Among 14 crystals that contain oxygen, we look for a shear modulus of 74.5 GPa, allowing a tolerance of 2.0 GPa. The shear modulus is computed with MACE-MPA-0 in MACE, one candidate at a time. For each candidate, the volume per atom from earlier calculations is given in the table below.

| candidate | volume per atom (Å³) |
|---|---|
| Zn4CdO5 (Imm2) | 13.21 |
| YScTi2O6 (P2_1/c) | 12.03 |
| LaGd3O6 (P3m1) | 14.96 |
| Ba2LaNbO6 (Fm-3m) | 16.90 |
| LuTaPb2O6 (R3) | 15.56 |
| AlGaIn2O4 (P-6m2) | 12.97 |
| Mg3SeO6 (R-3) | 10.63 |
| NaZrTiBiO6 (Cm) | 16.98 |
| LuY3O6 (R3) | 14.59 |
| Ba2Cu2O3 (C2/m) | 21.94 |
| Th2BiIO2 (P4mm) | 22.52 |
| GaCuW2O8 (P2) | 11.41 |
| TiV7O16 (P1) | 10.87 |
| CsAlSO (Imma) | 24.37 |

In crystals that contain oxygen, as earlier results show, those with a larger volume per atom mostly have a lower shear modulus. The search is directed accordingly.

For Th2BiIO2, the first candidate, the shear modulus comes out as 36.3 GPa. The value falls short of the target, so we turn to a smaller volume per atom and calculate Zn4CdO5 (13.21 Å³), which yields 35.0 GPa. With Zn4CdO5, the value moves away from the target rather than toward it, showing that the volume per atom is not the only factor. The search goes on. With the result below the target, we continue with Mg3SeO6, whose volume per atom is smaller at 10.63 Å³. It gives 75.0 GPa. This crystal is therefore the one that was sought, and the search ends after three runs.